The question considered here is the biaxial strain in the (010) plane at which ZrSi2O6 (C222) attains a density of 2.494 g/cm³, with a tolerance of 0.004 g/cm³. Calculations with PBE, carried out in VASP, are used to answer it. Calculations are available only at 0, +1.5, +3 and +4.5 %.

At +3 %, the starting point, the calculation gives 2.518 g/cm³.

So far the result is too high. It is known that stretching a crystal usually lowers its density. The search therefore moves to +4.5 %, and the result there is 2.493 g/cm³.

The result meets the target of 2.494 g/cm³ within the tolerance, so the search stops after two runs.